Which of the crystals that contain gallium has the Debye temperature we need

Here is the search for a Debye temperature of 263.7 K, within 20.0 K, among 11 crystals that contain gallium. The Debye temperature was calculated for one candidate at a time, with PET-MAD-S 1.6 in UPET 0.3.1.

The table below gives the mean nearest-neighbour distance for each candidate, taken from earlier calculations.

| candidate | structure | mean nearest-neighbour distance (Å) |
|---|---|---|
| AlGaSbP | Cm | 2.4567 |
| AlGa2As2P | Imm2 | 2.4018 |
| GaB4N5 | R3m | 1.5713 |
| Ga3InSb2N2 | R3m | 2.2511 |
| Ga5In3P8 | P3m1 | 2.4042 |
| Ga5BP6 | Cm | 2.1946 |
| GaIn2As3 | I-4m2 | 2.5611 |
| Sc2Al3GaIn2N8 | C2/m | 2.1178 |
| Ga2In2SbAs3 | Pm | 2.5312 |
| AlGaSe3 | C2/m | 2.4338 |
| Ga2PN | Pmc2_1 | 2.0740 |

Past results for crystals that contain gallium show the mean nearest-neighbour distance and Debye temperature moving in opposite directions for the most part, with a larger mean nearest-neighbour distance generally meaning a lower Debye temperature. That shaped the order of the search. I started with AlGa2As2P, which came out at 368.1 K. Since the result is above the target, I picked Ga2In2SbAs3, whose mean nearest-neighbour distance is larger, at 2.5312 Å. It came out at 253.7 K. So this is the crystal in question, and the search ended after two runs.